Calculations with HSE06 in VASP are used to search 11 crystals that contain selenium for a band gap of 1.1 eV, within 0.1 eV. One candidate is calculated at a time. All crystal structures had been relaxed with PBE+D3(BJ) before the present calculations were made. The mean atomic mass of each candidate is already known and is listed below.

<table>
<tr><th>candidate</th><th>mean atomic mass (u)</th></tr>
<tr><td>Mo3SnSe3S5 (P3m1)</td><td>67</td></tr>
<tr><td>SiSe2 (Ibam)</td><td>62</td></tr>
<tr><td>GeSnSe2S2 (P2/m)</td><td>69</td></tr>
<tr><td>Sc2SeS2 (P-3m1)</td><td>47</td></tr>
<tr><td>Mo2SeS3 (Pmn2_1)</td><td>61</td></tr>
<tr><td>Al2Tl2Se3S (P3m1)</td><td>91</td></tr>
<tr><td>Bi4Te3Se3 (R-3m)</td><td>146</td></tr>
<tr><td>WTeSe (P6_3mc)</td><td>130</td></tr>
<tr><td>W2Mo2Se3S5 (Pm)</td><td>80</td></tr>
<tr><td>W3MoTe2Se6 (P3m1)</td><td>115</td></tr>
<tr><td>Se2S (C2)</td><td>63</td></tr>
</table>

Previous results for crystals that contain selenium suggest that a higher mean atomic mass is mostly accompanied by a smaller band gap. The next candidate is chosen on this basis. The first candidate is W2Mo2Se3S5, whose band gap comes out as 1.3 eV. To lower the result, the next crystal has a higher mean atomic mass: Al2Tl2Se3S, at 91 u. Its calculation gives 1.4 eV. The calculation for Al2Tl2Se3S runs against the rule of thumb, moving the result away from the target. Other influences besides the mean atomic mass must be present. The search continues. Since the result exceeds the target, the next candidate should have a higher mean atomic mass. This is WTeSe (130 u), which gives 1.1 eV. This is the crystal that was sought, and the search ends.